Searching crystals of space group Pmm2 for a wanted density of states near the Fermi level

To find which of 13 crystals of space group Pmm2 comes within 0.01 states/eV per atom of a density of states near the Fermi level of 0.24 states/eV per atom, I ran LDA in GPAW 26.7.0 for one candidate at a time. The crystal structures had been relaxed with PBE+D3(BJ) before these calculations. The mean atomic mass of each candidate is already known and is listed below.

| candidate | mean atomic mass (u) |
|---|---|
| AlBSbN | 43.39 |
| HfSnPbC | 129.10 |
| MgPbI2O2 | 86.22 |
| AlAgSeO | 57.46 |
| Ga4As2PN | 59.21 |
| ZrTiP2Cl2 | 45.32 |
| Ga2B2PN3 | 29.26 |
| CuSn3O4 | 60.46 |
| Al2GaPN4 | 26.34 |
| AlB3Sb2P2 | 45.61 |
| MgGeI2O2 | 63.79 |
| VSnPbC | 97.22 |
| InB3AsN3 | 33.02 |

Earlier results for crystals of space group Pmm2 show that those with a higher mean atomic mass mostly have a higher density of states near the Fermi level. I used this to choose the candidates.

I started with MgGeI2O2. Its density of states near the Fermi level comes out as 0.38 states/eV per atom. Too high. I moved to a lower mean atomic mass with AlBSbN (43.39 u), which gives 0.24 states/eV per atom. This is the crystal I was looking for, so the search ends here.